### Picking a crystal with a set band gap from crystals of space group R-3m that contain nitrogen

The question is which of 8 crystals of space group R-3m that contain nitrogen has a band gap of 1.45 eV, within 0.05 eV. To answer it, the band gap is calculated with WC in FLEUR, one candidate after the other. Before these calculations, all structures were relaxed with PBEsol.

Already available for all candidates is the mean atomic mass, shown in the table.

| candidate | mean atomic mass (u) |
|---|---|
| YSc2In2N5 | 48 |
| Zr2Hf2NbN5 | 70 |
| YGaN2 | 47 |
| Zr2HfTi2N5 | 53 |
| YSc2Ga2N5 | 39 |
| Zr2Hf2TiN5 | 66 |
| YSc2Al2N5 | 30 |
| ScAlN2 | 25 |

Among crystals of space group R-3m that contain nitrogen, a higher mean atomic mass mostly goes with a smaller band gap, according to earlier results. The search uses this to choose the next candidate.

The first candidate is YSc2In2N5, and its band gap comes out as 1.29 eV. This is too low, so a crystal with a lower mean atomic mass is tried next: YGaN2, whose mean atomic mass is 47 u. It gives 1.46 eV. That matches the target of 1.45 eV, so this is the crystal that was sought.